## Strain along [100] under uniaxial stress and the density of Ba2ScTaO6 (Pmm2)

The task is to find the strain along [100] under uniaxial stress that brings the density of Ba2ScTaO6 (Pmm2) to 7.01 g/cm³. A deviation of up to 0.01 g/cm³ is accepted. We use r2SCAN in GPAW. Only the settings -3, -1.5, 0, +1.5 and +3 % are available for runs.

At −1.5 %, the first run yields 7.06 g/cm³. The value so far is too high. It is known that stretching a crystal usually lowers its density. The next run therefore used +1.5 % and gave 6.96 g/cm³.

The last two runs suggest, on a straight line, about 0.0 %. So the next run is at 0 %, the nearest setting. It gives 7.01 g/cm³. The value falls within the tolerance. The search took three runs in all.